## Finding the pressure that gives BP (zinc blende) a target phonon-limited hole mobility at 300 K

Here we search for the pressure that brings the phonon-limited hole mobility at 300 K of BP (zinc blende) to 994.7 cm²/(V s) within 9.0 cm²/(V s), using PBEsol in Quantum ESPRESSO 7.5. For the mobility, the bands were fitted to HSE06 in VASP, and the electron–phonon couplings come from a GGA in Quantum ESPRESSO. The available settings are 0, 5, 10 and 20 GPa, and no others can be used for a run.

The first run, at 0 GPa, gives 1017.5 cm²/(V s). The first run used a setting at one end of the range, and its value came out too high. That leaves only settings on one side, so the next run uses 5 GPa, which gives 988.5 cm²/(V s). This is close enough to 994.7 cm²/(V s), so the search is complete after two runs. By interpolation, the setting for exactly 994.7 cm²/(V s) is about 3.93 GPa.